We want to find the biaxial strain in the (100) plane at which TaNbV2O8 (C2/m) has an in-plane stress of 7.13 GPa, give or take 0.70 GPa. To get there, we run LDA in VASP 6.6.1. We can only run it at -3, -1.5, +1.5 and +3 %, so those are the settings to pick from.

Our first run is at -1.5 %, and it comes out at -3.61 GPa. So far the result is too low. The physics helps here: more stretching needs more tensile stress. Following that, we pick +3 %, which comes out at 7.53 GPa. So we're within the tolerance, and that ends the search.